Among 12 crystals of space group P3m1, which one has a volume per atom of 34.2 Å³, to within 0.4 Å³? Each candidate is calculated in turn with PBEsol, using VASP. We already know the mean atomic mass of all the candidates. The values are listed below.

| candidate | mean atomic mass (u) |
|---|---|
| Ti2MoCN2 | 38.62 |
| ZrHfNbN3 | 67.44 |
| MnFeCo | 56.57 |
| ZrHfVO6 | 46.29 |
| Y3Sc2InN6 | 46.29 |
| Cd4HgTe5 | 128.82 |
| TaWMoAs3 | 114.25 |
| B3BiAs2 | 65.21 |
| Sc3Al3Ga2N8 | 29.21 |
| TaW2Mo2C5 | 80.06 |
| PdPtSbAs | 124.55 |
| Ga3AsPN | 54.85 |

Earlier results for crystals of space group P3m1 show that those with a higher mean atomic mass mostly have a larger volume per atom, and we use this to guide the choice. The search begins with Ti2MoCN2, for which the result is 9.6 Å³. Since the value is too low, we try Cd4HgTe5, whose mean atomic mass is higher at 128.82 u. The result is 34.3 Å³. The result for Cd4HgTe5, 34.3 Å³, is close enough to 34.2 Å³, and the search ends after two runs.